Calculations with r2SCAN, run in VASP 6.6.1, were used to find the share of Pd replaced by Ni that brings the density of Pd2Ge (P-62m) to 9.91 g/cm³, allowing a deviation of 0.07 g/cm³. For this question the available runs cover 0, 33.3, 50, 83.3 and 100 % only.

The first run, at 83.3 %, gives 9.22 g/cm³. The value is too low so far, and with a single data point the direction is not yet known. The second run, at 100 %, comes out at 9.01 g/cm³. Taking a straight line through the previous two runs, the target falls at about 28 %, and the closest setting that can be used, 33.3 %, produces 9.95 g/cm³. The result lies within the allowed deviation from the target, so the search ends after three runs.